The task was to determine the biaxial strain in the (001) plane that brings the volume per atom of KPH2SO3 (Cm) to 14.477 Å³ within 0.030 Å³. I used LAK in VASP 6.6.1 for this. Please keep in mind that the runs are restricted to 0, +1, +2 and +3 %.

The calculation at +3 %, the first of the series, gave 14.672 Å³. It is known that stretching a crystal usually gives it more volume. As the value was too high, the next run used +1 %, and the result was 14.261 Å³. Drawing a straight line through the last two results, one arrives at about +2.1 %. The closest setting available is +2 %, and it gave 14.460 Å³. With this result the target is met within the tolerance, after three runs.

The following table summarises each run in turn, from first to last.

| strain (%) | volume per atom (Å³) |
|---|---|
| 3 | 14.672 |
| 1 | 14.261 |
| 2 | 14.460 |